**Tuning the lattice parameter a of LaIr3 (R-3m) through the pressure**

The question is at which pressure the lattice parameter a of LaIr3 (R-3m) reaches 5.2996 Å, to within 0.0060 Å. Calculations with SIESTA 5.4.2 at the vdW-DF-cx level are used to answer it. Calculations are, however, available only at 0, 4, 8, 12 and 16 GPa, so the answer must be drawn from these settings alone.

We begin at 12 GPa, which gives 5.2699 Å.

4 GPa is the setting taken next. The reasoning is straightforward: the value is at present too low, and pressure usually shortens the lattice parameters. At 4 GPa the calculation gives 5.3291 Å.

Drawing a straight line through the two most recent results, one expects the target at roughly 8.0 GPa. At 8 GPa, the nearest available setting, the value is 5.2984 Å.

As this is within the tolerance of the target, the search is complete, having required three runs in all.

All the runs discussed in this section are collected below, in order of execution.

```
pressure (GPa)   a (Å)
12              5.2699
4               5.3291
8               5.2984
```